**A crystal with a set formation energy among crystals that contain tin**

Looking among 13 crystals that contain tin for a formation energy of -0.435 eV/atom within 0.100 eV/atom. Formation energy is calculated for one candidate at a time, with PBE in Quantum ESPRESSO 7.5.

Each candidate already has a calculated volume per atom, listed below.

| candidate | volume per atom (Å³) |
|---|---|
| Si3SnO8 (C2/m) | 9.068 |
| ZrSnPb2O6 (Fm-3m) | 14.315 |
| SnO2 (P3_121) | 18.301 |
| Ba2Hf4SnPbO12 (Pmm2) | 14.788 |
| YZnSn (Imma) | 22.619 |
| ZnFeNiSn (P4mm) | 14.555 |
| AuPdSn (I4/mmm) | 19.517 |
| SnTe (rock salt) | 32.879 |
| Hf2SiSnO8 (P2) | 11.191 |
| SnO2 (P4_2/nmc) | 11.900 |
| HgSn2Se3 (P-3m1) | 26.288 |
| CaZr2SnO6 (Pmm2) | 15.293 |
| AlSn3 (P-6m2) | 25.349 |

Among crystals that contain tin, a larger volume per atom has mostly gone with a higher formation energy in earlier results. The choice follows this. ZrSnPb2O6 first: -1.908 eV/atom. That is too low, so the next candidate has a larger volume per atom: YZnSn, with 22.619 Å³. It gives -0.434 eV/atom. This crystal lies within tolerance of the target, and the search is complete.